The aim here is to find the strain along [100] under uniaxial stress at which WMo3Te7Se (Pm) has a volume per atom of 23.844 Å³, give or take 0.008 Å³, using calculations with PBE+D3(BJ) in VASP. Only certain settings are open to the calculations here, namely -0.5, 0, +0.5 and +1 %.

The first run, at 0 %, gives 23.822 Å³.

At this point the value is too low. It is well established that stretching a crystal usually gives it more volume, so +0.5 % is the sensible next step. It gives 23.862 Å³. The target of 23.844 Å³ falls in the gap between two neighbouring settings, 0 % and +0.5 %, and neither result is within the tolerance. The search therefore stops with +0.5 % as the closest, at 23.862 Å³. Drawing a straight line between the two results suggests the target would be met at about +0.28 %.